# Target Fermi velocity of Al (P6_3/mmc): scan over pressure

Calculations with r2SCAN in GPAW were run for Al (P6_3/mmc) to find the pressure giving a Fermi velocity of 13.68 ×10⁵ m/s, within 0.01 ×10⁵ m/s. Runs could be carried out only at 0, 1.5, 3 and 6 GPa.

We started at 0 GPa, which gave 13.57 ×10⁵ m/s.

The opening run sat at one end of the range of settings, and its result was too low. That left settings on one side only, and the run at 3 GPa that followed gave 13.62 ×10⁵ m/s.

Drawing a straight line through the last two results gave about 6.6 GPa for the target. The run at 6 GPa, the nearest possible setting, gave 13.68 ×10⁵ m/s.

This was within the tolerance, and the search ended there.